To find the pressure at which TiWCN (R3m) has a lattice parameter c of 14.9896 Å (within 0.0080 Å), I ran a series of MS2 calculations in VASP 6.6.1. It should be said that the calculations are restricted to 0, 3, 6 and 12 GPa.

At 0 GPa, the calculation gives 15.0499 Å.
Because pressure usually shortens the lattice parameters, and the current value is too high, the appropriate next step is 3 GPa. The run there gives 15.0049 Å.
Going further in the same direction, at 6 GPa, the result was 14.9625 Å.
The target of 14.9896 Å falls between the results obtained at the neighbouring settings 3 GPa and 6 GPa. Neither is within the tolerance, so no setting is found. The closest result is the one for 3 GPa, namely 15.0049 Å. A linear estimate between the two points gives about 4.1 GPa.